The question here concerns Sn2SeS3 (P3m1): what biaxial strain in the (0001) plane brings its volume per atom to 23.738 Å³, give or take 0.030 Å³? Calculations with PBE+D3(BJ), carried out in ABINIT, provide the answer. Runs can be made at -0.75, 0, +0.75 and +1.5 %, but not at values in between or beyond these.

A first calculation at +0.75 % returns 23.557 Å³. The result up to this point is too low. It is known that stretching a crystal usually gives it more volume, so the setting has to be shifted accordingly, and with +1.5 % the calculation gives 23.746 Å³. This meets the target of 23.738 Å³ within the tolerance, and so the search is finished.